The aim here is to find which of 8 crystals that contain chromium has a net spin moment per atom of 0.317 μB within 0.030 μB, calculating the net spin moment per atom with revPBE in SIESTA 5.4.2 for one candidate at a time. Each structure entered these calculations after a prior relaxation with PBE.

Earlier calculations give the density of states near the Fermi level of every candidate, and these values are collected in the following table.

```json
[
  {"candidate": "Ba2MnCrO6", "structure": "P4/mmm", "DOS within 0.2 eV of the Fermi level (states/eV per atom)": 0.5},
  {"candidate": "Cr2FeSnC", "structure": "P4/mmm", "DOS within 0.2 eV of the Fermi level (states/eV per atom)": 0.8},
  {"candidate": "Mn3Zn2Cr3C2", "structure": "P4mm", "DOS within 0.2 eV of the Fermi level (states/eV per atom)": 0.9},
  {"candidate": "CrMoCN", "structure": "R3m", "DOS within 0.2 eV of the Fermi level (states/eV per atom)": 0.4},
  {"candidate": "HfCr2AlN4", "structure": "P2/m", "DOS within 0.2 eV of the Fermi level (states/eV per atom)": 0.2},
  {"candidate": "CrFeB2", "structure": "I4_1md", "DOS within 0.2 eV of the Fermi level (states/eV per atom)": 0.5},
  {"candidate": "ZrHfCr2N4", "structure": "P2/m", "DOS within 0.2 eV of the Fermi level (states/eV per atom)": 0.2},
  {"candidate": "Mn3Zn2Cr3C2", "structure": "P-4m2", "DOS within 0.2 eV of the Fermi level (states/eV per atom)": 0.8}
]
```

Among crystals that contain chromium, a higher density of states near the Fermi level has mostly gone along with a larger net spin moment per atom in earlier results, which served as a guide in this search.

The search begins with CrFeB2, which gives a net spin moment per atom of 0.509 μB. To bring the value down, the search moves to a lower density of states near the Fermi level and takes CrMoCN (0.4 states/eV per atom), which gives 0.324 μB. This is the crystal that was sought, and the search ends here.